At which biaxial strain in the (001) plane does MgO (rock salt) reach a band gap of 4.51 eV, within 0.02 eV? We answer that by running PBE calculations in Elk. The geometries come from an earlier relaxation with PBEsol. The runs are limited to 0, +0.8, +1.6 and +2.4 %, with nothing in between.

The first run, at 0 %, gives 4.76 eV. Here the first run already used the outermost setting and landed too high. With only one side left to try, we take +0.8 %, and the result is 4.64 eV. If you draw a straight line through the last two points, it reaches the target near +1.67 %. So we go to +1.6 %, the closest available, and get 4.52 eV. This is close enough to 4.51 eV, within the tolerance, so the search is done after three runs.